Determination of the biaxial strain in the (100) plane that yields a prescribed volume per atom in P2Se5 (Fdd2)

Calculations with PBEsol in VASP are used to find the biaxial strain in the (100) plane for which P2Se5 (Fdd2) attains a volume per atom of 27.232 Å³, to within 0.100 Å³. The settings considered here are restricted to -2.4, -1.2, 0, +1.2 and +2.4 %.

The search is begun at 0 %, where 28.206 Å³ is found. It is known that stretching a crystal usually gives it more volume. With the current value too high, the calculation was therefore repeated at −2.4 %, which yielded 27.168 Å³. The target is thus reached within the tolerance, and the search was completed after two runs.